Calculations with r2SCAN in VASP 6.6.1 are used to find out at which biaxial strain in the (0001) plane the mean nearest-neighbour distance of ZrTiVN3 (P3m1) equals 2.143 Å, to within 0.001 Å. Calculations are possible at 0, +0.8, +1.6 and +2.4 %. Settings in between these values are not covered.

The starting point is 0 %, and the result there is 2.136 Å. Because stretching a crystal usually moves its atoms apart, and the value so far is too low, the workflow moves to +0.8 %. This run gives 2.144 Å.

The search is complete after two runs, because this value is within the tolerance. Interpolating the results gives about +0.700 % as the setting where exactly 2.143 Å would be reached.